## Matching a wanted pressure for AlN (zinc blende) by adjusting the isotropic strain

We want the isotropic strain at which AlN (zinc blende) has a pressure of 18.9 GPa, to within 2.0 GPa. The runs use LDA in the unnamed plane-wave code. The available settings are -3, -2.5, -2, -1.5, -1, -0.5, +0.5, +1, +1.5, +2, +2.5 and +3 %. There are no runs at any other setting.

At +2.5 %, the result is -13.5 GPa. The value so far is too low. Since compressing the lattice raises the pressure, the next setting to try is -0.5 %, on the side that this points to. It gives 3.3 GPa. Draw a straight line through the last two points: it hits the target near -3.29 %. We take -3 %, the closest setting, and get 22.9 GPa. A linear estimate from the last two runs gives about -2.49 %. The closest available setting is -2.5 %, and it gives 18.5 GPa. That meets the target of 18.9 GPa within the tolerance, which ends the search.